**Identification of a crystal of prescribed Young's modulus among crystals that contain niobium**

To find which of 9 crystals that contain niobium has a Young's modulus of 176.9 GPa within 9.0 GPa, calculations with PET-OMat-S in UPET 0.3.1 were carried out candidate by candidate. For each candidate, the formation energy is known from previous calculations and is shown in the table below.

| candidate | structure | formation energy (eV/atom) |
|---|---|---|
| NbGe3 | Pm-3n | 0.06 |
| TiTaNbC3 | P3m1 | -0.71 |
| NbVWSi6 | I4mm | -0.39 |
| Nb15In | Pm-3m | 0.01 |
| TaNbVC2N | Pm | -0.38 |
| HfNb2CN2 | P-3m1 | -1.13 |
| Nb2VRe | P2/m | -0.12 |
| NbMnAs2 | P-3m1 | -0.40 |
| Nb3V2N5 | C2/m | -0.95 |

For crystals that contain niobium, earlier results indicate that the Young's modulus is mostly lower where the formation energy is higher. This was taken into account when the candidates were chosen.

A value of 306.5 GPa was obtained for the first candidate, TaNbVC2N. This result is too high, so a candidate with a higher formation energy was taken next: NbGe3, with a formation energy of 0.06 eV/atom. It gave 104.1 GPa. The two most recent results, joined by a straight line, point to a formation energy of roughly -0.10 eV/atom. Nb2VRe, with -0.12 eV/atom, is the nearest remaining candidate, and its calculation gave 177.3 GPa. This crystal is thus the one that was looked for, and no further candidates were calculated.